This section determines the thickness of a film with (110) faces for which Ca3BN3 (P4/mmm) attains a minimum direct gap of 0.80 eV, to within 0.01 eV, using PBE calculations in VASP. The calculations are possible at the settings 5.1, 7.6, 10.1 and 12.6 Å and at no others.

As a starting point, a run at 12.6 Å yields 0.75 eV. The search began at one of the two extreme settings, and the value obtained there was too low. This leaves only the settings on a single side as options, and 7.6 Å was run next. It gave 0.89 eV. The target is enclosed by the runs at 7.6 Å and 12.6 Å. A calculation at 10.1 Å, which lies between them, gives 0.80 eV. This is close enough to the target to end the search, which took three runs in total.